Reaching a set density in TiNbPb2O6 (P4/mmm) by changing the pressure

The question is at which pressure the density of TiNbPb2O6 (P4/mmm) reaches 8.85 g/cm³, within 0.04 g/cm³. We answer it with SevenNet-0 calculations in SevenNet. Any run has to use one of 0, 5, 10, 15 and 20 GPa. Settings in between are not available.

Starting from 10 GPa, we obtain 8.63 g/cm³.

We are too low at the moment. We know that pressure raises the density. That points to 15 GPa, which gives 8.85 g/cm³.

The result matches 8.85 g/cm³ within the tolerance, which ends the search after two runs.